Search among films with (001) faces for a given electron affinity

Among 10 films with (001) faces, one with an electron affinity of 6.828 eV, within 0.100 eV, was sought by calculating candidates in sequence with CP2K 2026.2 and PBE.

I list below the band gap of the candidates, as known from earlier calculations.

| candidate | crystal structure | film | band gap (eV) |
|---|---|---|---|
| Mg2CdO3(001) | – | 7 Å, Mg at the surface | 1.1 |
| ZnO(001) | rock salt | 6.5 Å | 0.6 |
| GeO2(001) | rutile | 7.3 Å | 0.3 |
| YTaO4(001) | P2_1 | 5.4 Å | 2.5 |
| AlN(001) | rock salt | 10.1 Å | 3.6 |
| BaZrS3(001) | Pnma | 14.1 Å | 1.0 |
| BaSiN2(001) | Cmce | 7.6 Å | 1.6 |
| MgF2(001) | rutile | 10.8 Å | 6.1 |
| PbSe(001) | rock salt | 9.2 Å | 0.8 |
| SiGeSn(001) | C2/m | 10.6 Å, H-capped | 0.7 |

Earlier results show a tendency among films with (001) faces: a larger band gap mostly goes with a smaller electron affinity. This served as a guide for the choice.

A first calculation for BaZrS3(001) gave 4.794 eV.

The value was too low. ZnO(001) has a smaller band gap (0.6 eV) and gave 4.587 eV.

Against expectation, ZnO(001) moved the value away from the target, and the band gap is therefore not the whole story. To bring the value up, I chose GeO2(001), whose band gap is smaller at 0.3 eV. Its result was 6.784 eV.

The calculation for GeO2(001) gave 6.784 eV, which meets the target of 6.828 eV.